Goal: find, among 9 crystals that contain sodium, a crystal with a formation energy of -0.69 eV/atom, within 0.09 eV/atom. We run SevenNet-l3i5 in SevenNet 0.13.0 on one candidate at a time.

From earlier calculations we already know the volume per atom for every candidate. The table lists them.

```
candidate     structure  volume per atom (Å³)
NaSrCO3F          P-6m2                  16.0
NaTi2BiO6          C2/m                  15.7
KNaHf4Bi2O12       Pmm2                  14.3
NaLi2F3            Immm                  10.1
NaZn13            Fm-3c                  16.6
NaLiY2S4             Cm                  21.7
Na2PtH6           Fm-3m                  11.0
Na3AsSe4        P-42_1c                  26.2
Na3Bi          P6_3/mmc                  31.8
```

So to pick the next candidate, we lean on what earlier results show for crystals that contain sodium: those with a larger volume per atom mostly have a higher formation energy.

The first candidate is NaSrCO3F, which gives -2.35 eV/atom.

Since the result is below the target, we pick Na3AsSe4 with its larger volume per atom of 26.2 Å³. That gives -0.72 eV/atom.

So the search stops here: this crystal is the one, found after two runs.